We look for the biaxial strain in the (100) plane that brings the strain normal to the plane of MgZn3O4 (I-42m) to -3.3 %, within 0.5 %, using PBE calculations in the unnamed plane-wave code. The accessible settings are limited to -3, -1.5, +1.5 and +3 %.

A first run at -1.5 % yields 2.1 %. +1.5 % is chosen next, because the value is too high and a crystal that is stretched in a plane usually gets thinner across it. It gives -2.2 %. Not far enough yet. At +3 %, further in the same direction, the result is -4.6 %. Result: no setting qualifies. The neighbours +1.5 % and +3 % bracket -3.3 % without reaching the tolerance. +1.5 % is nearer, with -2.2 %. On a straight line between them, -3.3 % is reached at about +2.2 %.